We look for a crystal among 12 crystals that contain germanium with a density of 5.09 g/cm³, to within 0.20 g/cm³. Each run covers one candidate, with PET-OMat-S in UPET 0.3.1. Each candidate's mean atomic mass is known beforehand:

```
candidate          mean atomic mass (u)
MgTiGeO5 (Amm2)                   28.10
HfNbSiGe (Pmmm)                   93.03
MgGeSeS (R3m)                     51.99
Si2Ge7Sn (Imm2)                   68.33
SiGe6Sn5 (P3m1)                   88.12
HfSi3Ge2N8 (Cm)                   37.15
Ge2Sn3 (Cm)                      100.28
Cr2GeC (P6_3/mmc)                 47.16
Ge7Sn (P3m1)                      78.39
Si3Ge5Sn2 (Cm)                    68.48
PdIr3Ge4 (Pm)                    121.70
CaGe2 (P6_3mc)                    61.78
```

For crystals that contain germanium, earlier results link a higher mean atomic mass mostly to a higher density. The next candidate is chosen accordingly.

Starting with Si3Ge5Sn2, we obtain a density of 4.58 g/cm³.

The value falls short, so we choose a higher mean atomic mass. Ge7Sn, with 78.39 u, gives 5.10 g/cm³.

The target of 5.09 g/cm³ is met, and the search ends with this crystal.